**Search over biaxial strain in the (001) plane for a target maximum zone-centre phonon frequency without LO shift in MgF2 (rutile)**

Calculations with PET-OMAD-S+D3(BJ) in UPET serve to locate the biaxial strain in the (001) plane at which MgF2 (rutile) reaches a maximum zone-centre phonon frequency without LO shift of 547 cm⁻¹, within 3 cm⁻¹. Only the settings -3.6, -2.4, -1.2 and 0 % were available for the runs.

A first run is made at 0 % and gives 514 cm⁻¹. Starting at the edge of the range produced a result that was too low. The search therefore continues on the one remaining side with −1.2 %, for which the calculation gives 529 cm⁻¹. Linear estimation from the last two runs gives about −2.6 %. At −2.4 %, the closest setting available, the result is 547 cm⁻¹. This is within the tolerance, and the search ends after three runs.